We search 10 crystals that contain tellurium for a longitudinal speed of sound of 3.0 km/s, within 0.1 km/s. Each candidate needs its own calculation. These use PBEsol in VASP. The table below lists the candidates with their known mean atomic mass.

```
candidate,mean atomic mass (u)
CoTe2 (Pnnm),104.71
Zn2Cd2Te3Se (C2),102.17
Te8O (C2),115.20
MgHgTeSe (Pmm2),107.87
Mg6Te5Se (C2/m),71.90
TiPbTeO2 (P4mm),82.93
Zn2TeSe (I-42d),84.33
BiSbTe2S (Pm),123.60
Sr2TeS (P4/mmm),83.72
MnTe (zinc blende),91.27
```

Earlier data on crystals that contain tellurium help here. In these, the longitudinal speed of sound is mostly lower where the mean atomic mass is higher. This tells us which candidate to try.

The first candidate is BiSbTe2S. Its longitudinal speed of sound comes out as 2.8 km/s.

We are below the target. Next is Te8O, with a lower mean atomic mass of 115.20 u. Its result is 3.0 km/s.

This crystal meets the tolerance. The search ends after two runs.